At which biaxial strain in the (0001) plane the density of Hf2Be2AlSb (P-6m2) reaches 9.16 g/cm³, within 0.01 g/cm³, is determined below by a series of LDA calculations in GPAW 26.7.0. The available runs are restricted to the settings -1.6, -0.8, 0, +0.8 and +1.6 %.

At 0 %, the first run yields 9.27 g/cm³. As the current value is too high and stretching a crystal usually lowers its density, the search moves to +1.6 %. The result there is 9.12 g/cm³. A straight line through the last two runs reaches the target at about +1.17 %. The nearest available setting is +0.8 %, which gives 9.19 g/cm³. No available setting reproduces the target of 9.16 g/cm³ within the tolerance. It lies between the results for the neighbouring settings +0.8 % and +1.6 %, of which +0.8 % is closer, with 9.19 g/cm³. Linear interpolation between the two gives about +1.14 %.